From 11 crystals that contain aluminium, a crystal with a Young's modulus of 170.66 GPa, within 6.00 GPa, was sought. Each candidate was calculated individually with PET-OMat-S in UPET 0.3.1. Previously calculated values of the formation energy for the candidates are summarised below.

<table>
<tr><th>candidate</th><th>structure</th><th>formation energy (eV/atom)</th></tr>
<tr><td>NbAl6W</td><td>P4/mmm</td><td>-0.28</td></tr>
<tr><td>YAlInN3</td><td>P3m1</td><td>-0.76</td></tr>
<tr><td>Al9CdCoMo</td><td>P-6m2</td><td>-0.08</td></tr>
<tr><td>AlGa5As3P3</td><td>Cm</td><td>-0.39</td></tr>
<tr><td>Nb3Al3Ru2</td><td>Pmm2</td><td>-0.33</td></tr>
<tr><td>AlNi6Bi</td><td>Pmm2</td><td>-0.09</td></tr>
<tr><td>Al2GaPN2</td><td>P2_1</td><td>-0.80</td></tr>
<tr><td>Sc4AlInFe2</td><td>Pmmm</td><td>-0.31</td></tr>
<tr><td>AlGaBi2</td><td>P3m1</td><td>0.08</td></tr>
<tr><td>AlGa2InSb4</td><td>Pm</td><td>-0.12</td></tr>
<tr><td>Cr3AlCd2S8</td><td>R-3m</td><td>-0.78</td></tr>
</table>

Earlier results for crystals that contain aluminium had shown a tendency for those with a higher formation energy to have a lower Young's modulus, and the search made use of this.

1. The search began with AlNi6Bi, which gave 120.92 GPa.
2. As the last result was too low, the search moved to a lower formation energy and took Nb3Al3Ru2 (-0.33 eV/atom), giving 170.61 GPa.

This value agreed with the target of 170.66 GPa within the tolerance, and the crystal was taken as the one sought.